For HfNbNi2 (P4/mmm), the pressure is varied until the volume per atom comes to 15.259 Å³ within 0.040 Å³. Runs use CP2K 2026.2 with PBE. Each run must use one of the following settings: 0, 3, 6 and 9 GPa.

The first run, at 9 GPa, gives 14.570 Å³.

The value is too low, and pressure lowers the volume per atom. The next setting is therefore 3 GPa, with a result of 15.022 Å³.

Drawing a straight line through the last two runs puts the target at about -0.1 GPa. The run at 0 GPa, nearest to it, gives 15.280 Å³.

The tolerance is met, which completes the search after three runs.